## Adjusting biaxial strain in the (001) plane to obtain a given mean nearest-neighbour distance for ZnCu2GeSe4 (I-42m)

At which biaxial strain in the (001) plane does the mean nearest-neighbour distance of ZnCu2GeSe4 (I-42m) come to 2.402 Å, within 0.001 Å? I settle this with PET-OMAD-S calculations in UPET 0.3.1. The set of settings I can compute is fixed to -1.5, 0, +1.5 and +3 %, and no other setting can be checked.

Run 1 is at +1.5 %. It gives 2.393 Å.

So far the value is too low. It is known that stretching a crystal usually moves its atoms apart. I therefore choose +3 % as the next setting and obtain 2.402 Å. This is close enough to 2.402 Å, so no further run is needed.